This memo sets out a search for the pressure giving MgAg (CsCl type) a lattice parameter a of 3.21 Å within 0.01 Å, using LDA calculations in ABINIT 10.8.3. The settings that can be calculated are 0, 2.5, 5 and 10 GPa. Values in between cannot be run.

Starting at 0 GPa, the value obtained is 3.24 Å. The result stands too high, and pressure usually shortens the lattice parameters. On that basis 5 GPa is chosen next and gives 3.18 Å. A straight line through the last two runs suggests 2.5 GPa. The nearest setting that can be used is 2.5 GPa, giving 3.21 Å. That is close enough to the target, and the search stops at this point.